The task is to find the pressure at which the density of PdPtTe2Se2 (Pm) reaches 8.766 g/cm³, within 0.010 g/cm³. This is answered by calculations with PBE in VASP. Calculations can be carried out only at the following settings: 0, 0.5, 1 and 1.5 GPa.

At 0.5 GPa, the first calculation yields 8.680 g/cm³.

The current value is too low. It is known that pressure raises the density, so the search continues with 1 GPa, which yields 8.760 g/cm³. The result agrees with the target of 8.766 g/cm³ within the tolerance, so the search is complete after two runs.